This search asks which of 10 crystals of space group C2/c has a band gap of 10.6 eV to within 0.3 eV. Candidates are calculated one by one with GLLB-SC, using GPAW 26.7.0. The structures used here come from an earlier relaxation with r2SCAN. We already know the mean atomic mass of all candidates. It is listed here.

```
candidate  mean atomic mass (u)
V2O5                         26
GeO2                         35
BaSe2                        98
Si2SnO6                      30
YIn2N3                       60
CaZnSi2O6                    26
Ta2O5                        63
CO2                          15
SiO2                         20
SnO2                         50
```

Earlier work on crystals of space group C2/c shows that their band gaps mostly fall as their mean atomic masses grow, so the mean atomic mass of a candidate is a fair guide to its band gap. The first candidate is Ta2O5, and its band gap comes out as 5.6 eV. This is too low, so we go to a crystal with a lower mean atomic mass: V2O5, whose mean atomic mass is 26 u. It gives 2.5 eV. The rule of thumb fails for V2O5, whose result lies further from the target. So the mean atomic mass is only part of the story, and we go on. Since the value is too low, we move to CO2, which has a lower mean atomic mass (15 u). The result is 10.8 eV. The search ends here, since this crystal is the one sought.